Screening crystals that contain antimony for a chosen band gap

Here 10 crystals that contain antimony are screened for a band gap of 1.697 eV, with a tolerance of 0.090 eV, by calculating one candidate after the other with HSE06@PBE in GPAW. Before these calculations, all structures had been relaxed with PBEsol. Below are the candidates together with their mean atomic mass, which is known already.

```
candidate           mean atomic mass (u)
Ag6SbPS6 (R3)                       70.9
Sr2GaSbO6 (P4/mbm)                  46.3
AlGa3Sb2As2 (Pm)                    78.7
LuSbO3 (R-3)                        68.9
Rb2Ca2SbAs (P4mm)                   74.6
LiZn3SbO6 (R-3c)                    38.3
Sb2O3 (P-42_1c)                     58.3
B4Sb3P (P-43m)                      54.9
AlGa2InSb4 (Pmm2)                   96.0
B4SbAs2P (P-42m)                    43.2
```

Among crystals that contain antimony, earlier results indicate that a higher mean atomic mass usually goes with a smaller band gap. That trend is used to guide the search. First up is LuSbO3, with a result of 4.106 eV. As the result lies above the target, the search continues with AlGa2InSb4, where the mean atomic mass is higher at 96.0 u, and obtains 0.830 eV. That is too low, so the next candidate should have a mean atomic mass that is lower: AlGa3Sb2As2, with 78.7 u. It gives 0.957 eV. Being too low, this calls for a candidate with a mean atomic mass that is lower. Ag6SbPS6, at 70.9 u, gives 1.718 eV. Since this meets the target value 1.697 eV, the search is finished.